The task is to find the biaxial strain in the (001) plane that brings the maximum zone-centre phonon frequency without LO shift of Mg3ZnS4 (Pm-3m) to 319 cm⁻¹, within 2 cm⁻¹. Each run is a PBE calculation in SIESTA 5.4.2. Only the settings -2.25, -1.5, -0.75 and 0 % are open to us.

The starting point is 0 %. There the value is 305 cm⁻¹. The first run used an extreme setting. Its value is too low. Only settings on one side remain. The next run uses -1.5 %. It gives 343 cm⁻¹. A linear estimate from the last two runs points to about -0.55 %. The closest setting we can use is -0.75 %. The result there is 318 cm⁻¹. That result is close enough to the target of 319 cm⁻¹. The search stops here.